Among 11 crystals of space group I-4 that contain sulfur, the one with an effective electron mass of 0.078 mₑ, within 0.007 mₑ, was sought. The effective electron mass was calculated for one candidate at a time at the r2SCAN level with VASP.

Values of the minimum direct gap are available from earlier calculations for all candidates and are collected in the following table.

```
candidate  minimum direct gap (eV)
Al2CdS4                      3.460
Ga2HgS4                      2.053
GeSnS4                       2.607
Al2HgS4                      2.611
In2HgS4                      1.553
Al4SeC2S                     1.866
ZnIn2S4                      2.095
Ga2CuAuS4                    0.809
InCu2BS4                     1.613
MgHg4S5                      0.565
Ga4SeC2S                     1.779
```

Among crystals of space group I-4 that contain sulfur, a larger minimum direct gap has been found in earlier results to go mostly with a larger effective electron mass, and the selection was guided accordingly.

The search was started with Ga2CuAuS4, giving 0.129 mₑ. Since the value exceeded the target, MgHg4S5, with a smaller minimum direct gap of 0.565 eV, was calculated next, yielding 0.078 mₑ. This crystal matches the target of 0.078 mₑ within the tolerance and was accordingly taken as the result of the search.